The question is at which biaxial strain in the (100) plane the density of Ta2O5 (Cmmm) equals 7.272 g/cm³, to within 0.020 g/cm³. It is answered by RPBE calculations carried out in SIESTA. Runs are available only at the following settings: -2, -1, 0, +1 and +2 %.

The first run is made at 0 % and gives 7.354 g/cm³.

The current result is too high. It is known that stretching a crystal usually lowers its density. Accordingly, +1 % is chosen next. Result: 7.259 g/cm³.

The search is terminated: the tolerance is satisfied after two runs.